We search 13 films that contain strontium for an ionisation energy of 3.60 eV within 0.09 eV. The ionisation energy of each candidate is calculated separately with PBE in VASP.

Earlier calculations provide the mean nearest-neighbour distance for every candidate. The following table collects these values.

<table>
<tr><th>candidate</th><th>crystal structure</th><th>film</th><th>mean nearest-neighbour distance (Å)</th></tr>
<tr><td>SrMg2Bi2(11-20)</td><td>P-3m1</td><td>4.8 Å</td><td>3.00</td></tr>
<tr><td>SrZn2As2(11-20)</td><td>P-3m1</td><td>8.5 Å</td><td>2.63</td></tr>
<tr><td>SrHfO3(100)</td><td>I4/mcm</td><td>5.8 Å</td><td>2.10</td></tr>
<tr><td>SrCaTeS(11-20)</td><td>R3m</td><td>4.4 Å</td><td>2.79</td></tr>
<tr><td>SrCdGeTe4(100)</td><td>–</td><td>13 Å, Te at the surface</td><td>2.78</td></tr>
<tr><td>SrCO3(010)</td><td>Pnma</td><td>10.3 Å</td><td>1.54</td></tr>
<tr><td>SrSnSe2(11-20)</td><td>R-3m</td><td>6.6 Å</td><td>3.01</td></tr>
<tr><td>Sr2MgWO6(100)</td><td>I4/m</td><td>8.4 Å</td><td>2.00</td></tr>
<tr><td>Sr2HfTiO6(100)</td><td>I4/m</td><td>8.5 Å</td><td>2.06</td></tr>
<tr><td>SrCuO2(001)</td><td>Cmcm</td><td>8.0 Å</td><td>2.04</td></tr>
<tr><td>SrAuBi(11-20)</td><td>P6_3/mmc</td><td>9.8 Å</td><td>2.95</td></tr>
<tr><td>BaSrCl2F2(110)</td><td>Imma</td><td>6.5 Å</td><td>2.63</td></tr>
<tr><td>Sr2ZrSnO6(100)</td><td>I4/m</td><td>8.7 Å</td><td>2.13</td></tr>
</table>

The choice of candidates is guided by earlier results for films that contain strontium. In these, the ionisation energy is mostly lower when the mean nearest-neighbour distance is larger. Starting with SrHfO3(100), the result is 5.28 eV. The result is above the target. A larger mean nearest-neighbour distance is chosen next: SrAuBi(11-20), with 2.95 Å, which gives 3.83 eV. The value lies above the target. The next choice is SrSnSe2(11-20), with a larger mean nearest-neighbour distance of 3.01 Å. It gives 3.58 eV. This crystal meets the target within the tolerance. The search is complete.